Our task is to find, among 15 crystals that contain niobium, a crystal whose mean nearest-neighbour distance equals 1.9582 Å within 0.0300 Å. Calculations with r2SCAN in VASP are carried out for one candidate at a time. Each candidate's mean atomic mass is known already, and the table below lists it.

| candidate | structure | mean atomic mass (u) |
|---|---|---|
| Nb3Te4 | P6_3/m | 112.73 |
| Nb4AsN3 | C2 | 61.07 |
| Ta2NbAl6 | C222 | 68.52 |
| TaNbBi2O8 | P2/c | 68.32 |
| NbSb2 | C2/m | 112.14 |
| NbWC | P4/nmm | 96.25 |
| TiTaNb2O8 | Pm | 45.22 |
| HfNbO4 | P-4m2 | 55.90 |
| Ti5Nb2NiSi8 | Pm | 44.28 |
| TaNb4N5 | P-6m2 | 62.26 |
| LuNbO4 | P-4m2 | 55.31 |
| Nb4Cr2C3 | P-3m1 | 56.85 |
| Nb2Mo3 | I4/mmm | 94.73 |
| ZrHfNb2O8 | C222 | 48.63 |
| ScNbSiGeO8 | I-4m2 | 30.55 |

For crystals that contain niobium, earlier results indicate that the mean nearest-neighbour distance is mostly larger where the mean atomic mass is higher. The choice of candidate is guided accordingly.

For Nb3Te4, the first candidate, the mean nearest-neighbour distance is found to be 2.8043 Å.

The result exceeds the target. We therefore turn to LuNbO4, whose mean atomic mass is lower at 55.31 u, and obtain 2.0713 Å.

Joining the last two results by a straight line, we expect the target at a mean atomic mass of roughly 46.45 u. Among the candidates left, TiTaNb2O8 (45.22 u) is nearest, and its result is 1.9689 Å.

This crystal is therefore the one sought, and the search ends here.